# Screening films with (100) faces for a chosen ionisation energy

This section searches 9 films with (100) faces for an ionisation energy of 4.57 eV, within 0.09 eV. Each candidate is calculated in turn with PBE in VASP. Earlier calculations give the band gap for every candidate. They are listed below.

| candidate | crystal structure | film | band gap (eV) |
|---|---|---|---|
| ZnCd4Te5(100) | Imm2 | 4.6 Å | 1.99 |
| LiP5(100) | Pna2_1 | 5.2 Å | 0.67 |
| Ga5Sb2As3(100) | C2 | 9.4 Å | 0.85 |
| BaCdSbF(100) | P4/nmm | 4.6 Å | 0.68 |
| MgCoO2(100) | Pmn2_1 | 9.8 Å | 0.28 |
| Al2GaAs3(100) | – | 10 Å, As at the surface | 0.84 |
| Mg2Ti3O8(100) | C2/m | 9.7 Å | 3.08 |
| MgF2(100) | – | 9 Å, F at the surface | 6.37 |
| TeSe(100) | C2 | 22.0 Å | 0.65 |

For films with (100) faces, earlier results link band gap and ionisation energy. A higher value of one mostly comes with a higher value of the other. The choice of candidates follows this.

The first run is for Mg2Ti3O8(100). It gives 6.12 eV.

This result is too high. A crystal with a smaller band gap is therefore next. This is Ga5Sb2As3(100), with a band gap of 0.85 eV. It gives 4.52 eV.

The tolerance is met. The search ends after two runs.